Crystals of space group Fm-3m that contain oxygen: picking a crystal by its density

Among 14 crystals of space group Fm-3m that contain oxygen, you look for a density of 7.8 g/cm³, with a tolerance of 0.2 g/cm³. The calculations run one by one in CP2K 2026.2 with PBEsol. Here is the known mean atomic mass of each candidate.

```
candidate  mean atomic mass (u)
TaFePb2O6                 74.72
Sr2MgSO6                  32.76
Ba2ZnMoO6                 53.20
Ba2ZrGeO6                 53.45
Ca2ZrSnO6                 38.61
Ba2FePbO6                 63.37
Ba2TiRuO6                 51.96
NaLaHf2O6                 61.49
Ba2MgSO6                  42.70
NaLaZr2O6                 44.03
Ba2TaBiO6                 76.06
Ca6SnO8                   32.48
SrMgTi2O6                 30.37
NaLaTa2O6                 61.98
```

Among crystals of space group Fm-3m that contain oxygen, those with a higher mean atomic mass mostly have a higher density in earlier results, and this guides our choice.

The first candidate is NaLaZr2O6, and its density comes out as 5.3 g/cm³.

The value is too low. Next is NaLaTa2O6, whose mean atomic mass of 61.98 u is higher, and the result is 8.2 g/cm³.

A linear estimate from the last two results points to a mean atomic mass near 59.50 u. The closest remaining candidate is NaLaHf2O6 (61.49 u), which yields 7.7 g/cm³.

The value is close enough to 7.8 g/cm³, so this crystal is the answer.